Among 12 crystals that contain cobalt, we search for one with a formation energy of −0.199 eV/atom, within 0.030 eV/atom, calculating each candidate in turn with r2SCAN in VASP 6.6.1. Earlier calculations already give the mean nearest-neighbour distance of each candidate, listed below.

```
candidate          mean nearest-neighbour distance (Å)
Co2NiRuSi8 (Pmmm)                               2.3148
CoNiIrSi6 (P3m1)                                2.3131
LaCoPb2 (Cmcm)                                  2.7515
CoNi2B3 (C2/m)                                  1.9271
Al3CoNiCu (Amm2)                                2.4642
CoRu4Mo3 (C2)                                   2.4642
Ta2Co (I4/mcm)                                  2.5600
HfCo6Ge6 (P6/mmm)                               2.4261
CoCu3Pd4O8 (R-3m)                               1.9369
TaCo3Ru3Mo (P4mm)                               2.5850
CoNiSiGe (Pm)                                   2.2826
BaCoO3 (P6_3/mmc)                               2.0638
```

Among crystals that contain cobalt, a larger mean nearest-neighbour distance mostly goes with a higher formation energy, according to earlier results. The search uses this to pick its next candidate.

We begin with CoRu4Mo3, which gives 0.140 eV/atom. To bring the value down, we try CoNiIrSi6, with a mean nearest-neighbour distance of 2.3131 Å, which is smaller. It returns −0.436 eV/atom. A linear estimate places the target at a mean nearest-neighbour distance of about 2.3753 Å. The candidate nearest to that is HfCo6Ge6, at 2.4261 Å, and it gives −0.196 eV/atom. With that, the search finds its crystal and ends.